The question was at which pressure the band gap of P4S5 (P2_1/m) would reach 3.707 eV, within 0.020 eV, and we answered it with GLLB-SC calculations in GPAW 26.7.0. The structures we used had already been relaxed with r2SCAN+D3(BJ), a different method from the one used here. Only the settings 0, 1, 2 and 3 GPa are admissible for the calculations.

To begin with we ran at 2 GPa, and the result was 3.463 eV. The value so far was too low. One point could not tell us the direction, so a second run at 3 GPa was needed, and it gave 3.309 eV.

Joining the last two results with a straight line pointed to about 0.4 GPa for the target. The run at 0 GPa, the nearest available setting, gave 3.716 eV. That was within the tolerance, so we stopped there.

The table below lists every run described above, in the order they were made.

| pressure (GPa) | band gap (eV) |
|---|---|
| 2 | 3.463 |
| 3 | 3.309 |
| 0 | 3.716 |